To find the pressure at which the lattice parameter b of TiTaNbRu3 (Pmm2) comes to 6.3841 Å within 0.0070 Å, we ran SevenNet-l3i5 calculations in SevenNet. The possible settings were 0, 2, 4 and 8 GPa, and runs were restricted to these.

At 2 GPa, the first calculation gave 6.3645 Å. Because pressure usually shortens the lattice parameters and the last result was too low, the next setting followed directly: 0 GPa. Its run gave 6.3823 Å. With that, the target was met and the search was closed.